## Adjustment of the share of Sr replaced by Ba for a chosen density of Sr2ZrO4 (I4/mmm)

This section determines the share of Sr replaced by Ba at which Sr2ZrO4 (I4/mmm) has a density of 5.57 g/cm³, to within 0.05 g/cm³, using r2SCAN calculations in VASP. Only a fixed set of settings could be run, namely 0, 25, 50, 75 and 100 %.

At 100 %, the first calculation yielded 6.02 g/cm³. Since the first result, taken at the outermost setting, was too high, only one direction was left to explore. The next run used 50 % and returned 5.55 g/cm³. Since this value lies within the tolerance, no further runs were needed, and the search took two runs in total.